### Screening crystals of three elements for a target density

Among 11 crystals of three elements, I looked for one with a density of 7.0 g/cm³ within 0.4 g/cm³, calculating the density with PBE in GPAW 26.7.0 for one candidate at a time. The mean atomic mass of each candidate is already known and is listed in the table below.

```
candidate  structure  mean atomic mass (u)
TaMoO4          Cmmm                 56.82
KYC4            C2/m                 29.34
GePb3C2        I-4m2                119.71
MgZr3Si4        Imm2                 51.29
HfRu2W          Pmmm                141.12
Ta5VN3            Cm                110.86
InBP2           P3m1                 46.89
Mg3ZnSe4        Cmmm                 56.77
ZrTaSi2         Pmmm                 82.09
CrCuS2           R3m                 44.92
Ti2CrSi6        C222                 35.14
```

The choice of candidates was guided by earlier results for crystals of three elements, in which a higher mean atomic mass was mostly accompanied by a higher density.

1. My first calculation was for TaMoO4, giving 7.9 g/cm³.
2. This is too high, so I turned to a crystal with a lower mean atomic mass: InBP2, whose mean atomic mass is 46.89 u. It gave 4.2 g/cm³.
3. A straight line through the last two results puts the target at a mean atomic mass of about 54.40 u. Of the remaining candidates, Mg3ZnSe4 comes closest, at 56.77 u, and it gave 4.6 g/cm³.

After three runs, the search ends without a match. The results so far, together with the rule that guided the search, place the wanted crystal at a mean atomic mass between 56.77 u and 56.82 u, yet none of the untried candidates falls in that interval. The closest value I obtained was 7.9 g/cm³, for TaMoO4.